For Cd5HgS6 (Pm), we look for the share of Cd replaced by Zn that gives a volume per atom of 23.89 Å³ within 0.20 Å³. The volume per atom is calculated with PBEsol, using VASP. Runs can be done at 0, 20, 60, 80 and 100 %, and at no other setting.

We start at 60 %. The result is 21.97 Å³. The value is below the target. With only one run we cannot tell which way to move, so we try 100 %. The result is 20.17 Å³. A linear estimate from the last two runs puts the target near 17 %. We use the closest available setting, 20 %. It gives 23.90 Å³. The result meets the target of 23.89 Å³ within the tolerance. The search stops here.

Here are all the runs from the steps above, in the order in which they were made.

```
share replaced (%)  volume per atom (Å³)
60                                 21.97
100                                20.17
20                                 23.90
```